The density of LaRu3Si2 (P6/mmm) depends on the biaxial strain in the (0001) plane. We look for the biaxial strain in the (0001) plane that gives 8.190 g/cm³, within 0.009 g/cm³. For this we run MACE-MPA-0 calculations in MACE 0.3.16. Only a fixed set of settings is available. These are -2.4, -1.6, -0.8 and 0 %.

A first run at 0 % gives 8.126 g/cm³. The last result was too low. The next step follows from the fact that stretching a crystal usually lowers its density. We therefore try −0.8 %. The run gives 8.172 g/cm³. The result moved toward the target and stopped short. The next setting is −1.6 %, further on. It yields 8.215 g/cm³. The settings −1.6 % and −0.8 % are neighbours. The target of 8.190 g/cm³ lies between their results. Neither result is within the tolerance. The closer one is −0.8 %, with 8.172 g/cm³. A straight line between the two results reaches 8.190 g/cm³ at about −1.13 %.